I tried to determine the strain along [0001] under uniaxial stress at which Zn2SeS (R3m) reaches a minimum direct gap of 3.237 eV, allowing a deviation of 0.010 eV. All runs were done with PBE0@PBE in GPAW. All structures were taken from an earlier relaxation with PBEsol. My calculations are limited to the settings -1.2, 0, +1.2 and +2.4 %.

The first calculation was at 0 %, and the result was 3.315 eV. Since the result was too high and a single run did not show the direction, I ran a second calculation at +1.2 %, which gave 3.242 eV. Because this result is within the tolerance of the target, I did not need any further runs.